Our question is which of 9 crystals of space group I4/mmm has a volume per atom equal to 35.02 Å³, within a tolerance of 0.50 Å³. We answer it by calculating one candidate at a time, with RPBE+D4 in VASP. To guide the search we use the mean atomic mass, which is known for each candidate and shown in the following table.

| candidate | mean atomic mass (u) |
|---|---|
| Ga | 70 |
| MoSi2 | 51 |
| Sn | 119 |
| Sb | 122 |
| In | 115 |
| TiAl3 | 32 |
| I | 127 |
| Cu | 64 |
| WSi2 | 80 |

Within crystals of space group I4/mmm, earlier results show that the volume per atom is mostly larger when the mean atomic mass is higher. This observation guides the choice that follows.

1. To begin with, we calculate Cu and find a volume per atom of 11.32 Å³.
2. Since the value is too low, the next candidate should have a higher mean atomic mass. We take I (127 u) and find 35.14 Å³.

Its value matches the target of 35.02 Å³ within the tolerance, so this crystal is the one we sought.